I looked for a crystal among 11 films that contain tin whose electron affinity is 3.51 eV, allowing 0.06 eV either way, using LDA in SIESTA on one candidate at a time. I used structures relaxed with PBE as input for these calculations. I list the band gap of each candidate here, as known from earlier calculations.

```
candidate,crystal structure,film,band gap (eV)
Si2Sn(100),I-4m2,"8.3 Å, H-capped",0.8
Si3Sn(11-20),P3m1,"8.1 Å, H-capped",1.5
Ge3Sn(100),Pmn2_1,"8.4 Å, H-capped",1.1
SiGe2Sn(110),I-42d,"4.2 Å, H-capped",1.8
MgSnAs2(110),I-42d,6.5 Å,0.5
ScAuSn(110),half-Heusler,4.6 Å,0.5
Rb2SnF6(10-10),P-3m1,5.4 Å,5.1
GeSn(010),P2_1/m,"4.4 Å, H-capped",1.4
Si2Ge2SnC(010),Cm,3.7 Å,0.7
CaSnO3(001),Pnma,11.2 Å,1.2
Si2Ge3Sn(11-20),P3m1,"8.2 Å, H-capped",1.1
```

I rely on a trend seen in earlier results for films that contain tin: those with a larger band gap mostly have a smaller electron affinity.

Starting with Ge3Sn(100), I obtain an electron affinity of 3.71 eV. That is too high, so I take a crystal with a larger band gap: GeSn(010), with 1.4 eV. It gives 3.55 eV. This crystal meets the target within the tolerance, and I stopped after two runs.